At what biaxial strain in the (110) plane does AlSb (zinc blende) reach a maximum zone-centre phonon frequency without LO shift of 318.79 cm⁻¹, to within 0.80 cm⁻¹? Calculations with r2SCAN in the unnamed plane-wave code answer this. We can run calculations at -1.5, -0.75, 0, +0.75 and +1.5 % and at no other settings.

We start at 0 %, which gives 314.07 cm⁻¹. That falls short of the target. To find out which way to go, we add a run at +0.75 %, and it gives 311.60 cm⁻¹. Drawing a straight line through the last two results puts the target at roughly -1.43 %. We therefore run at -1.5 %, the closest setting available, and get 324.18 cm⁻¹. A straight line through the last two runs reaches the target at about -0.54 %. The nearest available setting is -0.75 %, which gives 319.27 cm⁻¹. This meets the target of 318.79 cm⁻¹ within the tolerance, so no further runs are needed.